### Using the biaxial strain in the (0001) plane to reach a target electronic permittivity for TiSiC2 (P3m1)

In this example, the question is at which biaxial strain in the (0001) plane the electronic permittivity of TiSiC2 (P3m1) reaches 11.216, within 0.010. To answer it, we run calculations with r2SCAN in the unnamed plane-wave code. In this tutorial, the only settings we can run are -1, 0, +1 and +2 %.

Starting at -1 %, the result is 11.379.

The first run already used a setting at the end of the range, and its value came out too high. That leaves only the settings on one side of it, so the next run uses 0 %. It gives 11.284.

Using a straight line through the two latest results, the estimate is about +0.7 %. The closest setting we can use is +1 %, and it yields 11.213.

This result is close enough to the target of 11.216, and the search stops here after three runs.